The goal is to find the biaxial strain in the (010) plane at which the mean nearest-neighbour distance for TaNbP2 (Cm) comes to 2.506 Å, within 0.001 Å. I ran PBEsol calculations in GPAW at several settings. Keep in mind that runs are only possible at -0.8, 0, +0.8 and +1.6 %, so the answer has to be one of those settings.

First run: 0 %, giving 2.515 Å.

The value so far is too high. Since stretching a crystal usually moves its atoms apart, the next setting to try is -0.8 %, which gave 2.507 Å.

Good enough, as it's inside the tolerance, and the search ends there.